Pressure needed for a given change in volume per atom in SiGeN2F2 (Cmmm)

At what pressure is the change in volume per atom of SiGeN2F2 (Cmmm) equal to -3.831 %, within 0.200 %? PBE+D3(BJ) calculations in VASP 6.6.1 give the answer. The available settings are 1.5, 3, 4.5 and 6 GPa, and no others can be run.

At 4.5 GPa the result is -4.414 %.

Too low. One point gives no direction, so the next run is at 1.5 GPa, with -1.891 %.

The target sits between the runs at 1.5 GPa and 4.5 GPa, so the next run is at 3 GPa, with -3.277 %.

No available setting reaches -3.831 % within the tolerance. The results for 3 GPa and 4.5 GPa, which are neighbours, enclose it. Of these, 3 GPa is closer, giving -3.277 %. Drawing a straight line between them, the target is met near 3.7 GPa.

The table below lists all runs in the order they were made.

\begin{tabular}{lr}
\hline
pressure (GPa) & change in volume (\%) \\
\hline
4.5 & -4.414 \\
1.5 & -1.891 \\
3 & -3.277 \\
\hline
\end{tabular}